At which share of P replaced by Bi does the density of SrSbP (P4/nmm) come to 6.39 g/cm³, within 0.09 g/cm³? This was determined from PBEsol calculations in VASP. Within this study, runs can be made at 0, 25, 50, 75 and 100 % and at no other setting.

At 75 %, the initial calculation yields 6.21 g/cm³. The value falls short of the target, and with a single run the direction is unknown. At 100 %, a second calculation gives 6.67 g/cm³. Linear interpolation between the results for the adjacent settings 75 % and 100 % reaches the target of 6.39 g/cm³ at about 85 %, but no available setting lies there. Both results fall outside the tolerance, and the closer one, 6.21 g/cm³, belongs to 75 %.